Screening crystals of four elements for a target effective electron mass

Which of 14 crystals of four elements has an effective electron mass of 0.073 mₑ, within 0.010 mₑ? The candidates are calculated one by one with PBEsol in CP2K 2026.2. The band gap of each candidate is known from earlier calculations and is listed below.

```
candidate             band gap (eV)
HfGe2SnO8 (Cmm2)                1.4
Y2ScGaN4 (R-3m)                 0.5
Ti3Pt3SiGe2 (C222_1)            0.9
Ga6SbAsP4 (Pm)                  0.4
HfZnGa2N4 (I-42m)               2.1
ZrHf2GeO8 (Pm)                  3.8
SrMgTi2O6 (Fm-3m)               1.9
ZrTiGe2O6 (P4/mmm)              1.1
Ba2NaBrO6 (Fm-3m)               0.7
La2HSe2F (P-6m2)                1.6
BaSnPCl (R3m)                   1.2
SnPbBr2O (Immm)                 1.3
Cs2SnPbCl6 (P4/mmm)             1.1
SiGeSn2O8 (Pm)                  0.9
```

Earlier results for crystals of four elements show that those with a larger band gap mostly have a larger effective electron mass. This guides the choice of candidates.

A first calculation for HfGe2SnO8 yields 0.252 mₑ.

The result lies above the target. Moving to a smaller band gap, the next candidate is Ga6SbAsP4, at 0.4 eV, and it gives 0.070 mₑ.

This crystal is the one looked for, and no further candidates need to be examined.